The aim is to find, among 12 crystals of four elements, a crystal whose bulk modulus is 41.99 GPa within 6.00 GPa. We calculate one candidate after another, using PET-OMat-S in UPET 0.3.1. Earlier calculations provide the mean nearest-neighbour distance of every candidate. We collect them in the following table.

```json
[
  {"candidate": "HfVMo2O8", "structure": "C222", "mean nearest-neighbour distance (Å)": 1.9931},
  {"candidate": "GaIn3Bi3As", "structure": "Pmm2", "mean nearest-neighbour distance (Å)": 2.8213},
  {"candidate": "Al2GaIn2As5", "structure": "Imm2", "mean nearest-neighbour distance (Å)": 2.5209},
  {"candidate": "Ga3In2Sb4As", "structure": "Cm", "mean nearest-neighbour distance (Å)": 2.6534},
  {"candidate": "Rb2Pt3Se2S2", "structure": "Fmm2", "mean nearest-neighbour distance (Å)": 2.6993},
  {"candidate": "MnCoPdPt", "structure": "Pmm2", "mean nearest-neighbour distance (Å)": 2.6686},
  {"candidate": "NbAlNiCu", "structure": "P4mm", "mean nearest-neighbour distance (Å)": 2.5486},
  {"candidate": "HfNb2CN2", "structure": "C2/m", "mean nearest-neighbour distance (Å)": 2.2090},
  {"candidate": "GePbTeSe", "structure": "P4/mmm", "mean nearest-neighbour distance (Å)": 3.0476},
  {"candidate": "Ba2NbAlO6", "structure": "P4/mmm", "mean nearest-neighbour distance (Å)": 2.1636},
  {"candidate": "Sr3HfMn2O9", "structure": "P4/mmm", "mean nearest-neighbour distance (Å)": 2.1144},
  {"candidate": "NaLiNi2O4", "structure": "C2/m", "mean nearest-neighbour distance (Å)": 1.9909}
]
```

Earlier results for crystals of four elements show that those with a larger mean nearest-neighbour distance mostly have a lower bulk modulus, and we use this to guide the choice. MnCoPdPt goes first, with a bulk modulus of 143.22 GPa. The result is above the target, so we pick a crystal with a larger mean nearest-neighbour distance. GePbTeSe, at 3.0476 Å, gives 45.91 GPa. The value agrees with the target within the tolerance, and the search is complete after two runs.